Among 11 crystals of space group R3m, the one with a transverse speed of sound of 1.51 km/s, within 0.09 km/s, was sought. The transverse speed of sound was calculated for one candidate at a time with PET-OMat-S in UPET 0.3.1.

The following table gives the known mean atomic mass of every candidate.

| candidate | mean atomic mass (u) |
|---|---|
| HfCrCN | 64 |
| Zn5Hg2Te6S | 109 |
| Al4SbAs2P | 51 |
| Al5NiPt | 56 |
| AlCu3Ag | 65 |
| InAuTeSe | 130 |
| In4SbAs2P | 95 |
| K4BeAsP | 39 |
| CdPb3Se2S2 | 120 |
| Ga4SbAs2P | 73 |
| Y3Sc3InN7 | 44 |

Among crystals of space group R3m, a higher mean atomic mass has been found in earlier results to go mostly with a lower transverse speed of sound, and the choice of candidates was guided accordingly.

1. A value of 1.16 km/s was obtained for the first candidate, InAuTeSe.
2. This result is too low, so a candidate with a lower mean atomic mass was taken next: Zn5Hg2Te6S, with a mean atomic mass of 109 u. It gave 1.69 km/s.
3. A straight line through the last two results places the target at a mean atomic mass of about 116 u. Of the remaining candidates, CdPb3Se2S2 comes nearest (120 u), and it gave 1.57 km/s.

Since the result corresponds to the target of 1.51 km/s, this crystal was taken as the one sought.